## Finding the strain along [010] under uniaxial stress that gives In4As2PN (Pm) a target mean nearest-neighbour distance

Using PBE in VASP 6.6.1, we looked for the strain along [010] under uniaxial stress at which the mean nearest-neighbour distance of In4As2PN (Pm) equals 2.409 Å to within 0.001 Å. The settings open to us are -2.4, -1.2, 0, +1.2 and +2.4 %, and no runs are possible in between.

The first run, at -1.2 %, gives 2.412 Å. Our current value is too high. Physics points the way here: stretching a crystal usually moves its atoms apart. Following that, we moved to -2.4 % and obtained 2.409 Å. The result is within the tolerance, which completes the search after two runs.